Which pressure brings the band gap of CdSe (zinc blende) to 0.541 eV? We accept anything within 0.010 eV. To find out, we run PBEsol in VASP 6.6.1. Nothing between the listed points is computed. The available settings are 0, 2, 4, 6 and 8 GPa.

The first run is at 0 GPa. It gives 0.475 eV. At the extreme setting used first, the computed value is too low. The remaining settings lie on a single side, and 2 GPa is taken next. It gives 0.544 eV. That is close enough to the target. The search took two runs. An interpolation between the runs puts exactly 0.541 eV at roughly 1.91 GPa.